Question: at which pressure does the basal-plane lattice thermal conductivity at 300 K of BP (wurtzite) reach 511.0 W/(m K), within 6.0 W/(m K)? Calculations with PBEsol in ABINIT 10.8.3 are used to answer it. Only the following settings can be checked: 0, 1.5, 3 and 6 GPa.

The first run, at 0 GPa, gives 467.4 W/(m K). Run one was made at the end of the range and returned too low a value. That leaves settings on one side only. 3 GPa comes next and gives 522.6 W/(m K). With the target bracketed by 0 GPa and 3 GPa, 1.5 GPa was chosen next and gives 495.0 W/(m K). Since the results for 1.5 GPa and 3 GPa enclose the target of 511.0 W/(m K) and both lie outside the tolerance, no available setting works. Of the two, 3 GPa is closer, giving 522.6 W/(m K). A straight line between them meets the target near 2.4 GPa.

For reference, the runs are tabulated here in the sequence in which they were carried out.

| pressure (GPa) | basal-plane lattice thermal conductivity at 300 K (W/(m K)) |
|---|---|
| 0 | 467.4 |
| 3 | 522.6 |
| 1.5 | 495.0 |